For Al2Ru (Fddd), the question is which strain along [010] under uniaxial stress gives a transverse strain of 0.133 %, with a tolerance of 0.020 %. The runs use r2SCAN in the unnamed code. Calculations are available only at -1.5, -0.75, +0.75 and +1.5 %.

A first run at +1.5 % yields -0.245 %. The value found up to this point is too low. A crystal that is stretched in one direction usually shrinks across it, so the search moves to +0.75 %, where the result is -0.123 %. On a straight line through the last two runs, the target falls at roughly -0.82 %. The next run is therefore at -0.75 %, which gives 0.124 %. That is close enough to the target of 0.133 %, and the search stops here.